### K3NaCr2O8 (P-3m1): adjusting pressure to reach a required volume per atom

The task is to find the pressure at which K3NaCr2O8 (P-3m1) has a volume per atom of 14.46 Å³, to within 0.10 Å³. Calculations with PET-OMat-S, run in UPET 0.3.1, are used for this. Runs can be carried out at 0, 1.5, 3, 4.5 and 6 GPa, and at no other setting.

We begin at 0 GPa, which yields 16.70 Å³. So far the value is too high. It is known that pressure lowers the volume per atom. The search therefore moves to 1.5 GPa, with the result 15.94 Å³. A straight line through the last two points puts the target near 4.4 GPa. We run at 4.5 GPa, the nearest available setting, and obtain 14.84 Å³. From a linear estimate based on the last two runs, the target should be reached at roughly 5.5 GPa. The nearest available setting is 6 GPa, so the next run is made there. It gives 14.43 Å³. This agrees with the target of 14.46 Å³ to within the tolerance, which ends the search after four runs.